The search covers 13 crystals of four elements, looking for a density of states near the Fermi level of 0.42 states/eV per atom within 0.03 states/eV per atom. I calculated the density of states near the Fermi level for one candidate at a time, with PBEsol in GPAW.

The table below lists the volume per atom for each candidate, as known from earlier calculations.

\begin{tabular}{lrr}
\hline
candidate & structure & volume per atom (Å³) \\
\hline
LaCoAsO & P4/nmm & 16.75 \\
VWSi3Ge & Cm & 13.44 \\
Ge2SnTe2Se & P-3m1 & 25.74 \\
Lu6ZnSnC2 & P4/mmm & 20.49 \\
Ba2CuAuAs2 & P-6m2 & 25.81 \\
BaPd2AsP & P4mm & 20.73 \\
Co3Pd2PtSi3 & Amm2 & 12.36 \\
Al5NiCuPt2 & P3m1 & 16.23 \\
CoNiPtRu & Pmmm & 12.41 \\
CoNiIrSi6 & I4mm & 13.61 \\
TaNbV2C4 & P4/mmm & 10.04 \\
TaAlCoRh & P4mm & 13.47 \\
CoPdSeO & R3m & 13.80 \\
\hline
\end{tabular}

A helpful pattern from earlier work on crystals of four elements is that those with a larger volume per atom mostly have a lower density of states near the Fermi level. We can use that to decide which candidate to try. For the first run I took TaNbV2C4, and the result is 0.50 states/eV per atom. The value is too high. Going to a larger volume per atom leads to CoNiPtRu at 12.41 Å³, which gives 1.60 states/eV per atom. The rule of thumb did not hold for CoNiPtRu, whose value moved away from the target. The volume per atom is only part of the picture, and the search goes on. We need a lower value and turn to Ba2CuAuAs2, with a larger volume per atom of 25.81 Å³. It returns 0.14 states/eV per atom. This is less than the target, which points toward a smaller volume per atom. BaPd2AsP, with 20.73 Å³, gives 0.40 states/eV per atom. That is close enough to 0.42 states/eV per atom, so the search stops with this crystal.